## Screening films with (11-20) faces for a target electron affinity

This example shows how to search 10 films with (11-20) faces for an electron affinity of 3.931 eV, to within 0.080 eV, by calculating the electron affinity of one candidate at a time with r2SCAN in GPAW. These calculations start from crystal structures that had been relaxed with another method, namely LDA. Earlier calculations give the band gap for every candidate, as shown here.

| candidate | crystal structure | film | band gap (eV) |
|---|---|---|---|
| GaInBiAs(11-20) | P3m1 | 4.3 Å | 1.623 |
| GaBP2(11-20) | R3m | 7.0 Å | 0.998 |
| GaP(11-20) | wurtzite | 7.6 Å | 2.052 |
| BeGeAs2(11-20) | R3m | 7.6 Å | 0.386 |
| CdHgTeSe(11-20) | P3m1 | 8.8 Å | 1.414 |
| Al2BiAs(11-20) | R3m | 8.4 Å | 0.937 |
| GaInAsP(11-20) | R3m | 8.1 Å | 1.463 |
| Ga3SbAsP(11-20) | P3m1 | 4.0 Å | 1.821 |
| NaAlSeS(11-20) | R3m | 16.2 Å | 2.430 |
| NaYF4(11-20) | R-3m | 7.7 Å | 6.994 |

In earlier results for films with (11-20) faces, the band gap and the electron affinity mostly move in opposite directions, with a larger band gap going with a smaller electron affinity. This tells us which candidate to pick.

The first candidate is BeGeAs2(11-20). Its electron affinity comes out as 4.779 eV. That is too high, so we pick a crystal with a larger band gap: Ga3SbAsP(11-20), whose band gap is 1.821 eV. It gives 3.609 eV. A linear estimate from the last two results suggests a band gap of about 1.426 eV. Among those left, CdHgTeSe(11-20) is nearest at 1.414 eV. Its result is 4.213 eV. The last two results define a straight line that reaches the target at a band gap of about 1.604 eV. GaInBiAs(11-20), with 1.623 eV, is the closest of the remaining crystals, and it gives 3.488 eV. That falls short of the target, so we choose a candidate with a smaller band gap, namely GaInAsP(11-20) at 1.463 eV. The calculation gives 3.886 eV. That is close enough to the target of 3.931 eV, so the search ends with this crystal.